Here we search among crystals. There are 15 point defects in crystals that contain oxygen to choose from. We want a change in volume per atom of -0.9 % (within 0.2 %). Each calculation uses MACE 0.3.16 with MACE-MPA-0+D3(BJ) and covers one candidate. Earlier calculations give the distance to the site's neighbours of each candidate. They are listed below.

| candidate | crystal structure | defect | mean distance to neighbours (Å) |
|---|---|---|---|
| HfTiO4 | P2_1/m | N-doped, cell of 48 atoms | 1.9126 |
| Ba4Zr3O10 | I4/mmm | Cs-doped, cell of 34 atoms | 3.0013 |
| Al2GaInO6 | R3 | Mg-doped, cell of 40 atoms | 2.0651 |
| GaInO3 | P6_3/mmc | 25% Al | 1.8998 |
| GaCuO2 | Pna2_1 | S-doped, cell of 32 atoms | 2.2204 |
| Cd3Cu2Sn3O8 | C2 | Ag-doped, cell of 32 atoms | 2.6556 |
| ZrO2 | P4_2/nmc | Lu-doped, cell of 24 atoms | 2.2106 |
| Sc2Si2O7 | C2/m | Ti-doped, cell of 33 atoms | 2.0035 |
| YGaO3 | Pnma | Al-doped, cell of 40 atoms | 1.9374 |
| KAlGeO4 | P31c | 16.7% Si | 1.6377 |
| Mg2ZnO3 | P-3m1 | P-doped, cell of 54 atoms | 2.2752 |
| MgZnW2O8 | P2 | V-doped, cell of 24 atoms | 1.9405 |
| AlGaCu2O4 | P-3m1 | Pb-doped, cell of 32 atoms | 2.1771 |
| SnO | Pmn2_1 | 12.5% Bi | 2.1956 |
| SrWO4 | I4_1/a | 12.5% N | 1.8279 |

We can use a trend seen in point defects in crystals that contain oxygen. Those with a larger distance to the site's neighbours mostly have a larger change in volume per atom. Candidate one is N-doped HfTiO4, with a result of 0.4 %. Since the value exceeds the target, the next candidate should have a smaller distance to the site's neighbours. This is SrWO4 with 12.5% N, at 1.8279 Å, which yields -0.1 %. Draw a straight line through the last two results. It puts the target at a distance to the site's neighbours of about 1.6924 Å. Of the candidates left, KAlGeO4 with 16.7% Si comes nearest, at 1.6377 Å. It gives -0.9 %. We have found the crystal we were looking for. The search is over.